Goal: among 11 zinc-doped crystals, find one with a maximum gap near the Fermi level of 1.07 eV within 0.08 eV. The maximum gap near the Fermi level is computed with PBEsol in VASP 6.6.1 for one candidate after another. The table below lists the distance to the site's neighbours of each candidate from earlier calculations.

| candidate | crystal structure | defect | mean distance to neighbours (Å) |
|---|---|---|---|
| AlInAsP | Pmm2 | Zn-doped, cell of 24 atoms | 2.39 |
| AlGa3Sb2As2 | P-4m2 | Zn-doped, cell of 32 atoms | 2.58 |
| GaAlN2 | C222 | Zn-doped, −1.5% biaxial strain in the (110) plane, cell of 32 atoms | 1.99 |
| AlPO4 | C222_1 | Zn-doped, cell of 24 atoms | 1.90 |
| Al2B3N5 | Cm | Zn-doped, cell of 30 atoms | 1.94 |
| LiInO2 | I4_1/amd | Zn-doped, cell of 32 atoms | 2.13 |
| Na2LiAlH6 | Fm-3m | Zn-doped, cell of 40 atoms | 1.87 |
| AlCuO2 | P6_3/mmc | Zn-doped, cell of 32 atoms | 1.97 |
| AlInO3 | R32 | Zn-doped, cell of 40 atoms | 2.17 |
| AlGa4AsP4 | R3m | Zn-doped, cell of 30 atoms | 2.35 |
| AlCuGeSe4 | I-4 | Zn-doped, cell of 35 atoms | 2.44 |

Earlier results for zinc-doped crystals show that those with a larger distance to the site's neighbours mostly have a smaller maximum gap near the Fermi level. This relation guides the choice among the candidates. For Zn-doped AlCuO2, the first candidate, I get 1.18 eV. Above the target, so next comes Zn-doped GaAlN2, whose distance to the site's neighbours is larger at 1.99 Å. It gives 2.59 eV. The rule of thumb fails for Zn-doped GaAlN2, whose result is further from the target. I note that distance to the site's neighbours is not decisive and go on. Since the result is above the target, I picked a crystal with a larger distance to the site's neighbours: Zn-doped AlGa4AsP4, at 2.35 Å. It gives 1.10 eV. The result meets the target value 1.07 eV, so this is the crystal I was looking for.